**How the strain along [001] under uniaxial stress controls the volume per atom of In2AsP (P-4m2)**

For In2AsP (P-4m2), the volume per atom depends on the strain along [001] under uniaxial stress. The aim is a volume per atom of 26.241 Å³, within 0.020 Å³. We calculate it with LDA in CP2K. Calculations are available only at the following settings: 0, +1.5, +3 and +4.5 %.

A first calculation at +3 % yields 26.475 Å³. The current value is too high. We recall that stretching a crystal usually gives it more volume. This points to 0 % as the next setting, and the calculation gives 26.238 Å³. This is within the tolerance. No further run is needed. By interpolation, the setting for exactly 26.241 Å³ is about +0.04 %.